# Screening of crystals of space group P3m1 for transverse speed of sound

Which of 10 crystals of space group P3m1 has a transverse speed of sound of 2.84 km/s, within 0.07 km/s? The transverse speed of sound is calculated for one candidate at a time with PET-MAD-S 1.6 in UPET.

The volume per atom of each candidate, known from earlier calculations, is listed below.

```
candidate   volume per atom (Å³)
Al3In3PN5                   14.3
GaInAs2                     25.7
Ru2Mo2As3C                  14.0
GaInN2                      13.4
ZnSiBi2                     31.1
GaInP2                      22.9
Si3Sn                       23.6
Al2GaSbAs2                  25.0
Ga2BP3                      17.2
Al6PN5                      11.7
```

Among crystals of space group P3m1, a larger volume per atom has mostly gone with a lower transverse speed of sound in earlier results. The choice of candidates follows this rule.

Starting with GaInAs2, the result is 2.42 km/s.

Since the value is too low, Si3Sn follows, with its smaller volume per atom of 23.6 Å³. The result is 3.37 km/s.

A straight line through the last two results puts the target at a volume per atom of about 24.8 Å³. Of those left, Al2GaSbAs2 comes nearest (25.0 Å³) and gives 2.83 km/s.

This meets the target of 2.84 km/s within the tolerance, so the crystal is the one looked for.